Among 14 crystals of two elements, one with a minimum direct gap of 1.6 eV, within 0.1 eV, is sought. Candidates are calculated one at a time with HSE06@PBE in GPAW 26.7.0. The calculations start from structures already relaxed with PBEsol.

The table gives the mean atomic mass, already known, for every candidate.

| candidate | mean atomic mass (u) |
|---|---|
| CdP2 (P4_32_12) | 58.1 |
| Si5Ge3 (Cm) | 44.8 |
| BaH2 (Pnma) | 46.4 |
| GeC (Pnnm) | 42.3 |
| BAs (wurtzite) | 42.9 |
| CaH2 (Pnma) | 14.0 |
| ZnSe (P4_2/mnm) | 72.2 |
| InSe (Pnnm) | 96.9 |
| CaTe (rock salt) | 83.8 |
| GaCl3 (R-3c) | 44.0 |
| Ga2O3 (Pbcn) | 37.5 |
| MgH2 (Pnma) | 8.8 |
| Nb2O5 (P2/m) | 38.0 |
| Sn3N4 (Fd-3m) | 58.9 |

Among crystals of two elements, a higher mean atomic mass mostly goes with a smaller minimum direct gap, according to earlier results. The choice of candidate follows this. GeC comes first. Its minimum direct gap is 1.8 eV. The result is too high. Next is BaH2, whose mean atomic mass is higher at 46.4 u, and it gives 4.4 eV. Against expectation, the value for BaH2 moves off target. Other factors besides mean atomic mass play a part, and the search goes on. Since the value is too high, InSe follows, with its higher mean atomic mass of 96.9 u. The result is 1.7 eV. This crystal is the one that was looked for, so the search ends here.